### HgPbSe2 (R-3m): setting the lattice parameter c by pressure

The question is which pressure brings the lattice parameter c of HgPbSe2 (R-3m) to 20.350 Å, within 0.040 Å. Calculations with PBE in CP2K answer it. The set of possible settings is limited to 0, 1.5, 3 and 6 GPa.

Starting at 6 GPa yields 19.824 Å. So far the result is too low. Since pressure usually shortens the lattice parameters, the next setting is 1.5 GPa. It gave 20.358 Å. This is close enough to 20.350 Å. The search is complete. By interpolation, the setting for exactly 20.350 Å is about 1.57 GPa.